A search is made among 8 films with (010) faces for an electron affinity of 4.64 eV, within 0.07 eV. One candidate at a time is calculated, with PBEsol in VASP 6.6.1. Known band gap of the candidates, from previous calculations:

| candidate | crystal structure | film | band gap (eV) |
|---|---|---|---|
| AlH3(010) | Pnnm | 11.0 Å | 2.751 |
| Al2BAs3(010) | Imm2 | 11.4 Å | 0.507 |
| Al5InAs3P3(010) | Cm | 6.0 Å | 0.372 |
| CuAgS(010) | Cmcm | 13.5 Å | 0.240 |
| NaLiAl2O4(010) | C2/m | 4.3 Å | 2.423 |
| BaSrZn2S2O2(010) | Amm2 | 5.8 Å | 1.972 |
| CaCdS2O8(010) | Amm2 | 6.9 Å | 3.856 |
| PbTe(010) | – | 8 Å, Te at the surface | 0.559 |

The choice was guided by earlier results for films with (010) faces: where the band gap is larger, the electron affinity is mostly smaller. First candidate: PbTe(010). Result: 4.17 eV. Below target, so the next candidate has a smaller band gap: CuAgS(010) at 0.240 eV, giving 4.60 eV. With this, a crystal matching the target of 4.64 eV is identified. The search ends here.